**Finding the share of Se replaced by Te at which In4Se3S (Pm) reaches a target volume per atom**

At what share of Se replaced by Te does In4Se3S (Pm) reach a volume per atom of 28.51 Å³, within 0.20 Å³? Calculations with PBE+D3(BJ) in the unnamed code can answer that, as follows. Of all the settings one might want, only 0, 33.3, 66.7 and 100 % can actually be computed.

The first calculation is at 66.7 % and yields 31.57 Å³.

The value is above the target. With only one point the direction is unknown, so I tried 0 % next, which gives 28.54 Å³.

This result is close enough to 28.51 Å³, and the search ends after two runs.